## The density of MgZn3O4 (Cc) as a function of biaxial strain in the (001) plane

The question for MgZn3O4 (Cc) is which biaxial strain in the (001) plane puts its density at 5.138 g/cm³, allowing 0.009 g/cm³ either way. We find out with rigid-ion Morse calculations in LAMMPS. The settings available for the runs were -3, -2, -1 and 0 %, and no others.

Starting with 0 %, we get 5.031 g/cm³.

The value so far is too low. Since stretching a crystal usually lowers its density, the next setting should lie on the side that corrects this, so we try -1 %, which gives 5.070 g/cm³.

Going by a straight line through the last two runs, the target lies at about -2.7 %. So the next run is at -3 %, the nearest possible setting, which gives 5.154 g/cm³.

With the target between the results at -3 % and -1 %, -2 % is the natural next choice. It gives 5.111 g/cm³.

Between the neighbouring settings -3 % and -2 %, the result passes from one side of 5.138 g/cm³ to the other, yet neither value is within the tolerance. We therefore keep -3 %, which gives 5.154 g/cm³. A straight line through the two results suggests that the target would be met at about -2.6 %.